For GeS2 (P4_2/nmc), we look for the number of layers giving an electron affinity of 4.449 eV, accepting results within 0.020 eV. The calculations use PBE+D3(BJ) in GPAW 26.7.0. No intermediate settings are available, as runs are limited to 1, 2, 3 and 4 layers.

Starting at 4 layers gives a value of 4.506 eV.

The first run used a setting at the end of the available range, and its result was too high. Only settings on one side therefore remain, and the next to try is 2 layers, which gives 4.376 eV.

The target lies between the results at 2 layers and 4 layers, so the next run is at 3 layers, between the two. It gives 4.460 eV.

At 3 layers the result, 4.460 eV, lies within tolerance of the target of 4.449 eV, and the search ends after three runs.